Si2Ge3Sn (I-4m2): biaxial strain in the (001) plane needed for a given mean nearest-neighbour distance

Goal: find the biaxial strain in the (001) plane at which the mean nearest-neighbour distance of Si2Ge3Sn (I-4m2) reaches 2.460 Å, within 0.002 Å. Calculated with GFN1-xTB in tblite. We can compute at -3, -1.5, 0, +1.5 and +3 % and at no other settings.

First calculation at 0 % gives 2.482 Å.
-1.5 % is next, because stretching a crystal usually moves its atoms apart and the value so far is too high. It gives 2.471 Å.
From a straight line through the last two results: about -3.0 %. Nearest setting, -3 %, gives 2.460 Å.
2.460 Å at -3 %. Close enough to 2.460 Å. Search finished after three runs.